Using LDA in CP2K 2026.2, I search for the strain along [001] under uniaxial stress that gives Al8As5P3 (Pm) a mean nearest-neighbour distance of 2.3801 Å, with a tolerance of 0.0010 Å. Only the following settings can be used for a run: -3.6, -2.4, -1.2 and 0 %.

At 0 %, the first calculation yields 2.3872 Å.

The value so far is too high. Since stretching a crystal usually moves its atoms apart, I moved to -1.2 %, which gave 2.3795 Å. The search is complete after two runs, as the result falls within the tolerance.